Matching a target effective hole mass within crystals that contain germanium

The aim is to find, among 8 crystals that contain germanium, a crystal whose effective hole mass is within 0.04 mₑ of 0.60 mₑ. Each candidate is calculated in turn with PBEsol in VASP.

Previously calculated band gaps of the candidates are given in the table below.

```
candidate      structure  band gap (eV)
SiGeSn2O8           P2_1            1.4
TiGeO3              Amm2            1.8
SiGeSn2N4             Cm            0.6
Si5GeSn3C9          P31m            0.7
Mg4Hf2SiGeN8          P1            2.7
Hf4SiGeSn2O16      P-4m2            3.2
Mn2MoGeO7             Cm            0.7
Hf4Ni4Ge3Sn        P-43m            0.5
```

Among crystals that contain germanium, a larger band gap has mostly gone with a larger effective hole mass in earlier results. The choice is guided by this.

First, TiGeO3 is calculated, giving 0.66 mₑ. The value exceeds the target, so SiGeSn2O8, with a smaller band gap of 1.4 eV, comes next and gives 1.51 mₑ. Against the rule of thumb, SiGeSn2O8 moved the result away from the target. The band gap is evidently not the only factor, and the search goes on. Being too high, the result calls for a smaller band gap. Hf4Ni4Ge3Sn, with 0.5 eV, gives 0.53 mₑ. The straight line through the last two results reaches the target near a band gap of 0.6 eV. The nearest candidate left is SiGeSn2N4 (0.6 eV), with 0.62 mₑ. This is the crystal sought, and the search ends.